# Selecting from crystals of space group Pc on the basis of Young's modulus

Which of 13 crystals of space group Pc has a Young's modulus of 280 GPa, within 7 GPa? The Young's modulus is calculated with PET-MAD-S 1.6 in UPET for one candidate at a time. The volume per atom of each candidate is known from earlier calculations and is listed below.

| candidate | volume per atom (Å³) |
|---|---|
| Al3Ga3Sb2As2P2 | 23.889 |
| Mg2SiSnN4 | 12.254 |
| TaNbAs2 | 17.471 |
| HfWS4 | 18.875 |
| TaNbP2 | 15.863 |
| HfWO4 | 10.944 |
| In4As3P | 27.719 |
| Mg2GeSnN4 | 12.854 |
| TaNbN2 | 10.842 |
| Ru2SnSeS2 | 17.902 |
| HfTiSe4 | 21.658 |
| HfWSe4 | 22.060 |
| TaNbAsP | 16.662 |

Earlier results for crystals of space group Pc show that those with a larger volume per atom mostly have a lower Young's modulus, which guides the choice among these candidates.

Calculated first, Mg2GeSnN4 gives 196 GPa. Next, because the value is too low, comes TaNbN2, whose volume per atom of 10.842 Å³ is smaller. Its result is 526 GPa. On a straight line through the two latest results, the target lies near a volume per atom of 12.342 Å³. Among the remaining candidates, Mg2SiSnN4 (12.254 Å³) is closest and yields 212 GPa. By a linear estimate from the last two results, the target corresponds to a volume per atom of about 11.948 Å³. The closest remaining candidate, HfWO4 at 10.944 Å³, gives 240 GPa. The search ends here without a suitable crystal. Its guiding rule, applied to the results obtained so far, points to a volume per atom between 10.842 Å³ and 10.944 Å³, yet no remaining candidate lies in this interval. Closest was HfWO4, with 240 GPa.